**Target gap between filled and empty levels in germanium-doped crystals that contain oxygen: candidate search**

11 germanium-doped crystals that contain oxygen are candidates. Goal: gap between filled and empty levels 5.32 eV within 0.20 eV. The gap between filled and empty levels of each is computed in turn with PBEsol in VASP 6.6.1. Earlier calculations give the following values of distance to the site's neighbours for the candidates.

| candidate | crystal structure | defect | mean distance to neighbours (Å) |
|---|---|---|---|
| Li2SiO3 | Cmc2_1 | Ge-doped, cell of 36 atoms | 1.77 |
| SiO2 | C2/c | Ge-doped, cell of 36 atoms | 1.73 |
| AlIn3O6 | R3 | Ge-doped, cell of 40 atoms | 1.99 |
| SnC3O8 | C2 | Ge-doped, cell of 24 atoms | 1.75 |
| ScAlO3 | R32 | Ge-doped, cell of 40 atoms | 2.07 |
| KPTeH2O3 | Cm | Ge-doped, cell of 32 atoms | 1.80 |
| Na2CdSiO4 | C222_1 | Ge-doped, cell of 32 atoms | 1.77 |
| ScAl3O6 | R3 | Ge-doped, cell of 40 atoms | 2.11 |
| Na3BiO4 | P2/c | Ge-doped, cell of 32 atoms | 1.94 |
| CaLaAlO4 | I4mm | Ge-doped, cell of 35 atoms | 1.86 |
| ScAlIn2O6 | R3 | Ge-doped, cell of 40 atoms | 1.95 |

Among germanium-doped crystals that contain oxygen, a larger distance to the site's neighbours mostly goes with a smaller gap between filled and empty levels, according to earlier results. The search uses this.

First candidate: Ge-doped SnC3O8. Its gap between filled and empty levels is 2.75 eV.

The value is too low. Ge-doped SiO2, with a smaller distance to the site's neighbours of 1.73 Å, comes next and gives 5.29 eV.

With a target of 5.32 eV, this crystal meets the criterion, and no further crystals are needed.